Aim: among 11 crystals that contain yttrium, find one with a maximum zone-centre phonon frequency without LO shift of 372 cm⁻¹ (tolerance 20 cm⁻¹). Each candidate is calculated in turn with SevenNet-l3i5, using SevenNet.

From previous calculations, the mean nearest-neighbour distance of each candidate is as follows.

| candidate | mean nearest-neighbour distance (Å) |
|---|---|
| LaLu2YO6 (Pm) | 2.242 |
| Y2Hf2InN5 (R-3m) | 2.342 |
| Y4S3O3 (P2/m) | 2.429 |
| YScAl2O6 (P-3m1) | 1.935 |
| YTiAl2O6 (I-42m) | 1.947 |
| Y3Al4GaO12 (R3) | 1.954 |
| La2YScO6 (Pm) | 2.158 |
| LaY2ScO6 (P3m1) | 2.269 |
| YAlO3 (I4/mcm) | 1.984 |
| YGeSbS4 (I-4m2) | 2.709 |
| Y6Al2C (Fm-3m) | 2.617 |

For crystals that contain yttrium, a larger mean nearest-neighbour distance has mostly gone with a lower maximum zone-centre phonon frequency without LO shift in earlier results. This guides the choice here.

Run 1: YScAl2O6, with a maximum zone-centre phonon frequency without LO shift of 752 cm⁻¹. Since the last result is too high, tried Y6Al2C (a larger mean nearest-neighbour distance, 2.617 Å) and got 399 cm⁻¹. From a linear estimate the target should lie at a mean nearest-neighbour distance of about 2.669 Å. The nearest candidate still untried is YGeSbS4, at 2.709 Å, which gives 246 cm⁻¹. Search finished after three runs with no match. On the present results and the search rule, the mean nearest-neighbour distance wanted lies between 2.617 Å and 2.709 Å. The untried candidates all fall outside that range. Of those calculated, Y6Al2C came closest, at 399 cm⁻¹.